The question is at which biaxial strain in the (100) plane the volume per atom of Si7C (Amm2) reaches 17.8 Å³, within 0.1 Å³. I answered it with r2SCAN calculations in VASP 6.6.1. The set of possible settings is fixed: -1.2, 0, +1.2 and +2.4 %.

The first run is at 0 % and gives 17.4 Å³. So far the value is too low. The next setting follows from the fact that stretching a crystal usually gives it more volume, which points to +2.4 %. Its result is 18.1 Å³. A linear estimate from the last two points puts the target near +1.4 %. The closest setting that can be run is +1.2 %, and it gives 17.7 Å³. That is within the tolerance, so the search stops here.